The question is at which biaxial strain in the (0001) plane the volume per atom of NbNiS4 (P-6m2) reaches 17.19 Å³, to within 0.05 Å³. We answer it by calculation with vdW-DF-cx in SIESTA. It is worth stating the constraint explicitly: the only settings available for runs are -1.2, 0, +1.2 and +2.4 %.

At 0 %, the starting point, the result is 17.50 Å³.

The value so far is too high. Since stretching a crystal usually gives it more volume, the next setting should lie on the side this indicates, and so we take -1.2 %, which gives 17.16 Å³.

The run at -1.2 % gives 17.16 Å³, close enough to 17.19 Å³, and the search ends after two runs.

An interpolation between the runs places exactly 17.19 Å³ at roughly -1.09 %.